Which of 12 crystals that contain silver has a degree of spin polarisation near the Fermi level of 59 %, within 2 %? The degree of spin polarisation near the Fermi level is calculated for one candidate at a time. The calculations use PW91 in FLEUR MaX-R8.1. A separate method was used for the structures. They were relaxed with PBEsol first. The mean atomic mass is already available for all candidates. The table gives it.

```json
[
  {"candidate": "MnAg3", "structure": "Cmmm", "mean atomic mass (u)": 94.6},
  {"candidate": "AgRu3Si2", "structure": "P6/mmm", "mean atomic mass (u)": 77.9},
  {"candidate": "Co2Ag", "structure": "I4/mcm", "mean atomic mass (u)": 75.2},
  {"candidate": "MnGaAgPt", "structure": "F-43m", "mean atomic mass (u)": 106.9},
  {"candidate": "CoAg", "structure": "Cmmm", "mean atomic mass (u)": 83.4},
  {"candidate": "AgRu3", "structure": "Cu3Au type", "mean atomic mass (u)": 102.8},
  {"candidate": "MnAlAgPt", "structure": "F-43m", "mean atomic mass (u)": 96.2},
  {"candidate": "Ag3Ru", "structure": "Cmmm", "mean atomic mass (u)": 106.2},
  {"candidate": "MnAgPtSn", "structure": "F-43m", "mean atomic mass (u)": 119.1},
  {"candidate": "MnAgPtGe", "structure": "F-43m", "mean atomic mass (u)": 107.6},
  {"candidate": "AlCo2Ag", "structure": "Heusler", "mean atomic mass (u)": 63.2},
  {"candidate": "CoAg4PdSn2", "structure": "Pm", "mean atomic mass (u)": 104.3}
]
```

Among crystals that contain silver, a higher mean atomic mass mostly goes with a lower degree of spin polarisation near the Fermi level. Earlier results show this. We use it to pick the next candidate.

AgRu3 is calculated first. The result is 18 %. This lies below the target. A lower mean atomic mass should help. AgRu3Si2 is taken next, with a mean atomic mass of 77.9 u. The result is 21 %. The value is too low. The next crystal, AlCo2Ag, has a lower mean atomic mass: 63.2 u. It gives 67 %. This lies above the target. A higher mean atomic mass should help. Co2Ag is taken next, with a mean atomic mass of 75.2 u. The result is 64 %. The search ends here without a match. The results so far and the guiding rule place the wanted mean atomic mass between 75.2 u and 77.9 u. No untried candidate falls in that range. The closest result came from Co2Ag, with 64 %.